Which share of S replaced by Te gives In2SeS (R3m) a density of 5.265 g/cm³, to within 0.020 g/cm³? PET-OMat-S+D3(BJ) runs in UPET settle this. The accessible settings are limited to 0, 33.3, 66.7 and 100 %.

Starting at 0 %, the result is 5.106 g/cm³.

With the first run at the edge of the range already too low, the remaining candidates all lie on one side. The next is 33.3 %, with 5.262 g/cm³. That is within the tolerance. The search stops here, after two runs.